This search looked for the pressure at which HfTi2NbO8 (Pmmm) had a lattice parameter c of 6.6398 Å, within 0.0070 Å. All runs used r2SCAN in VASP 6.6.1. The available settings were 0, 4, 8 and 16 GPa, and no runs were made at other values.

We started at 0 GPa, which gave 6.6814 Å. The next setting followed from physics: pressure usually shortens the lattice parameters. As the value was too high, we ran 8 GPa, which gave 6.6007 Å.

The last two runs, joined by a straight line, pointed to about 4.1 GPa. The next run was therefore made at 4 GPa, the nearest available setting, and gave 6.6390 Å. This was within the tolerance, and the search ended there.